The aim here is to find which of 10 crystals that contain ruthenium has a density of 7.354 g/cm³ within 0.300 g/cm³, calculating the density with PBE in VASP 6.6.1 for one candidate at a time.

The following table gives the known mean atomic mass of each candidate.

\begin{tabular}{lrr}
\hline
candidate & structure & mean atomic mass (u) \\
\hline
RuBrF2 & P4mm & 54.7 \\
Sr3Ru & Cu3Au type & 91.0 \\
Hg2Ru & cubic Laves & 167.4 \\
Al4GaRu2 & P-3m1 & 54.3 \\
Al3Ru2 & R-3m & 56.6 \\
Ru3Bi & Cu3Au type & 128.0 \\
RuSe & zinc blende & 90.0 \\
TaRu4 & P6\_3/mmc & 117.0 \\
Li4Ru & Im-3m & 25.8 \\
RuAs3 & P6\_3/mmc & 81.5 \\
\hline
\end{tabular}

The choice of candidates was guided by a trend seen earlier for crystals that contain ruthenium: where the mean atomic mass is higher, the density is mostly higher as well.

The search begins with RuBrF2, which gives a density of 5.186 g/cm³. To raise the value, the search moves to a higher mean atomic mass and takes RuSe (90.0 u), which gives 7.172 g/cm³. At 7.172 g/cm³, the result for RuSe meets the target of 7.354 g/cm³, which ends the search after two runs.